This section asks what share of In replaced by Ga brings the lattice parameter a of InP (zinc blende) to 5.75 Å. A tolerance of 0.02 Å applies, and the calculations use r2SCAN in the unnamed plane-wave code. Calculations are available only at 0, 25, 50, 75 and 100 %.

The search begins at 0 %, which yields 5.91 Å.

The first run used an extreme setting, and its value was too high. Only settings on one side therefore remain. The next run uses 25 %. It gives 5.79 Å.

Since the last step fell short, the setting is pushed further to 50 %. The result is 5.68 Å.

The settings 25 % and 50 % are neighbours, and their results enclose the target of 5.75 Å. Both fall outside the tolerance. Of the two, 25 % is closer, with 5.79 Å. The target would be reached at about 34 % on a straight line between them.